In this exercise, we look for the share of Se replaced by S at which Bi2Se3 (R-3m) has a lattice parameter a of 7.240 Å, to within 0.010 Å. The calculations use vdW-DF-C09 in SIESTA. Keep in mind that runs exist for 0, 16.7, 50, 83.3 and 100 % only.

Starting at 83.3 %, we obtain 7.039 Å.
This value is below the target. With only one point, the direction is not yet clear, so we try 100 % next and get 7.006 Å.
That moved away from the target. We therefore turn around and try 16.7 %, which gives 7.202 Å.
A linear estimate based on the last two runs points to about 1 %. We take the nearest available setting, 0 %, which gives 7.239 Å.
That is close enough to the target of 7.240 Å, and we stop after four runs.